A target density of 10.40 g/cm³, with a tolerance of 0.20 g/cm³, is set for FeGe (P6/mmm). The required share of Ge replaced by Pb is located by calculations with PBEsol in VASP. The available settings are limited to 0, 33.3, 66.7 and 100 %.

A first run is made at 100 % and gives 11.41 g/cm³.

The first run was made at one end of the available settings, and its value was too high. Only settings on one side remain, so 33.3 % was run next. It gave 9.61 g/cm³.

From a straight line through the two most recent results, the target is expected near 63 %. At 66.7 %, the closest available setting, 10.46 g/cm³ is obtained.

With this, 10.40 g/cm³ is reached within the tolerance, and no further setting is tried.